**Picking out one of the single layers by its electron affinity**

Which of these 11 single layers has an electron affinity of 3.7 eV, within 0.1 eV? I calculated the electron affinity one candidate at a time with WC in Quantum ESPRESSO 7.5. These runs start from structures that PBE had already relaxed. For each candidate, the band gap from earlier calculations is as follows.

| candidate | band gap (eV) |
|---|---|
| MoS2 | 1.67 |
| CrI3 | 1.23 |
| As2Se3 | 1.74 |
| SbAsTe2Se | 0.66 |
| BiSbS3 | 0.73 |
| PtSn2S6 | 1.44 |
| As2S3 | 2.24 |
| CoCl2 | 0.15 |
| MoSe2 | 1.46 |
| Sc4Te3Se3 | 0.66 |
| TiSn2S6 | 0.53 |

Past results on single layers point one way. A larger band gap usually comes with a smaller electron affinity, and that helps decide what to try. I started with MoS2, which gives an electron affinity of 4.3 eV. The result is above the target, so the next candidate should have a larger band gap. As2S3 has 2.24 eV and comes out at 3.8 eV. So this crystal is the one, and no further candidates need checking.